The aim is to find the biaxial strain in the (001) plane at which Sr2MnS4 (I4/mmm) has a density of 3.60 g/cm³ (within 0.01 g/cm³), using PET-OMat-S calculations carried out with UPET. At 0, +1.2, +2.4 and +3.6 %, and at no other setting, runs could be performed.

A value of 3.54 g/cm³ is obtained in the first run, at +3.6 %. So far the result is too low, and stretching a crystal usually lowers its density. The search therefore moves to +1.2 %, where the value is 3.65 g/cm³. From a straight line through the two most recent results, the target should be met at roughly +2.3 %. At +2.4 %, the nearest available setting, the result is 3.60 g/cm³. With this value inside the tolerance, the search is complete.

In the table that follows, each run mentioned above appears in the order in which it was performed.

| strain (%) | density (g/cm³) |
|---|---|
| 3.6 | 3.54 |
| 1.2 | 3.65 |
| 2.4 | 3.60 |